The target is a density of 4.031 g/cm³ for Ca2ScNbO6 (P4/mmm), within 0.005 g/cm³. The setting to vary is the pressure. Each run uses MACE-MPA-0 in MACE. We can run the calculation at 0, 1.5, 3 and 4.5 GPa, and at no other setting.

The search begins at 0 GPa. This gives 3.925 g/cm³. The value so far is too low. We know that pressure raises the density. The next setting is therefore 1.5 GPa. It gives 3.961 g/cm³. A straight line through the last two runs reaches the target at about 4.4 GPa. The nearest available setting is 4.5 GPa. It gives 4.031 g/cm³. This matches the target of 4.031 g/cm³ within the tolerance. The search ends after three runs.